The question here is which of 10 crystals of two elements has a minimum direct gap of 1.01 eV, to within 0.10 eV. I calculated the minimum direct gap of the candidates one after another with optB88-vdW, using Quantum ESPRESSO. All calculations start from structures that I relaxed previously with r2SCAN.

I list below the mean atomic mass of each candidate, which is known in advance.

| candidate | structure | mean atomic mass (u) |
|---|---|---|
| SiGe | zinc blende | 50 |
| In2O3 | Pbcn | 56 |
| InO | I4/mmm | 65 |
| SbF3 | Fm-3m | 45 |
| In3Ru | P4_2/mnm | 111 |
| AuCl | I4_1/amd | 116 |
| Ga2O3 | Pbcn | 37 |
| Si3Ge | Pmma | 39 |
| CaF2 | fluorite | 26 |
| AsF3 | Fm-3m | 33 |

The choice of candidates was guided by earlier results for crystals of two elements, in which a higher mean atomic mass was mostly accompanied by a smaller minimum direct gap.

The search opened with CaF2, which yielded 7.55 eV. That is too high. Moving to a higher mean atomic mass, I calculated In3Ru, whose mean atomic mass is 111 u, and found 0.55 eV. This is too low, so I turned to a crystal with a lower mean atomic mass: InO, whose mean atomic mass is 65 u. It gave 0.48 eV. The result for InO moved away from the target, contrary to the rule of thumb, so the mean atomic mass is evidently not all that matters. I continued the search nonetheless. With the result too low, I selected In2O3, which has a lower mean atomic mass of 56 u. It yielded 0.98 eV. This agrees with 1.01 eV within the tolerance, so no further candidates needed to be examined.